At which pressure does the mean nearest-neighbour distance of HgO2 (Pa-3) come to 1.7298 Å, within 0.0020 Å? Calculations with PBEsol, run in the unnamed code, are used to settle this. No runs can be made between the listed settings, which are 0, 5, 10 and 15 GPa.

Starting at 0 GPa, the workflow obtains 1.7624 Å.

The latest result is too high. The next setting is taken from the side indicated by the fact that pressure usually brings the atoms closer together, so the search proceeds to 5 GPa, where the value is 1.7500 Å.

The linear estimate from the last two runs is about 13.1 GPa. Taking the nearest available setting, 15 GPa, the calculation gives 1.7291 Å.

This result lies within the tolerance around the target of 1.7298 Å, so the search stops here after three runs.